This section searches 12 crystals of space group P4/mmm for a crystal with a longitudinal speed of sound of 5.836 km/s, to within 0.200 km/s. Each candidate in turn is calculated in MACE 0.3.16 with MACE-MPA-0.

For every candidate the mean atomic mass is known in advance. The values are given below.

| candidate | mean atomic mass (u) |
|---|---|
| Al2Pt9Ge | 156.9 |
| Li2PbAsN | 62.0 |
| MgZnO2 | 30.4 |
| ScGaN2 | 35.7 |
| InPbO2 | 88.5 |
| YSc2InN4 | 43.7 |
| Fe2NiCuPt4 | 126.8 |
| HfRu2Ge | 113.3 |
| Ba2TaRuO6 | 65.3 |
| Ba2NbAsO6 | 53.8 |
| ZrHfV2N4 | 53.5 |
| FeCo6Pt7 | 126.8 |

Previous results for crystals of space group P4/mmm indicate that a higher mean atomic mass mostly comes with a lower longitudinal speed of sound. Candidates are chosen with this in mind. The search starts with Al2Pt9Ge. Its longitudinal speed of sound is 4.338 km/s. Being too low, the value points to a lower mean atomic mass. Accordingly, HfRu2Ge (113.3 u) is calculated next, giving 5.361 km/s. Drawing a straight line through the last two points, one expects the target at a mean atomic mass of roughly 93.1 u. The nearest remaining crystal is InPbO2, with 88.5 u, which yields 3.551 km/s. With InPbO2, the result departs from the target rather than approaching it. This shows that the mean atomic mass is not all that matters, and the search continues. Being too low, the value points to a lower mean atomic mass. Accordingly, MgZnO2 (30.4 u) is calculated next, giving 7.444 km/s. A straight line through the last two results puts the target at a mean atomic mass of about 54.4 u. Of the crystals left, Ba2NbAsO6 comes nearest, at 53.8 u, and gives 5.717 km/s. Since this falls within the tolerance, the search is complete and this crystal is the answer.